To determine the biaxial strain in the (111) plane at which Al4AsP3 (P-43m) attains a volume per atom of 21.707 Å³, within 0.040 Å³, a series of PBE calculations was carried out in VASP. Only the settings -0.75, 0, +0.75 and +1.5 % can be examined, as the runs are restricted to these values.

The search begins at 0 %, where the value is 21.491 Å³. Because stretching a crystal usually gives it more volume, a result that is too low points to the side of the range where +0.75 % lies, and the run at that setting gave 21.732 Å³. This lies within the tolerance, and the search ended there.